# Setting the mean nearest-neighbour distance of HfO2 (P4_2/nmc) through the biaxial strain in the (001) plane

Using SevenNet-0 in SevenNet 0.13.0, I looked for the biaxial strain in the (001) plane that brings the mean nearest-neighbour distance of HfO2 (P4_2/nmc) to 2.083 Å, to within 0.001 Å. I should say that runs are possible at 0, +1, +2 and +3 % and at nothing in between.

The first run, at 0 %, gave 2.064 Å. Up to now the value is too low. It is known that stretching a crystal usually moves its atoms apart. Following that, the search moves on to +2 %, where the result is 2.083 Å. This result is close enough to 2.083 Å, so no further runs are needed. The search took two runs in total.